Search over strain along [100] under uniaxial stress for a target transverse strain in Si2SnO6 (C2)

Using VASP with LDA, runs for Si2SnO6 (C2) at different values of strain along [100] under uniaxial stress are made until the transverse strain comes within 0.1 % of 0.6 %. Only -2, -1, +1 and +2 % are available as settings for the runs.

Run 1, at -1 %, comes out at 0.3 %. Current result is too low, and a crystal that is stretched in one direction usually shrinks across it. That points to -2 %, which comes out at 0.6 %. That is within tolerance, so the search stops here.